Target: minimum direct gap of ZnTe (zinc blende) equal to 1.09 eV within 0.01 eV, varying biaxial strain in the (001) plane. Method PBE, code VASP 6.6.1. Only -1.2, 0, +1.2 and +2.4 % can be run, and nothing in between.

First run, at 0 %: 1.07 eV.

Too low. With a single point the direction is unknown, so a second run at +2.4 %: 0.86 eV.

Wrong direction. Going to the other side, at −1.2 %, gives 1.09 eV.

That is close enough to 1.09 eV to be within the tolerance, so no further runs are needed.

All runs described above, in the order they were made:

| strain (%) | minimum direct gap (eV) |
|---|---|
| 0 | 1.07 |
| 2.4 | 0.86 |
| −1.2 | 1.09 |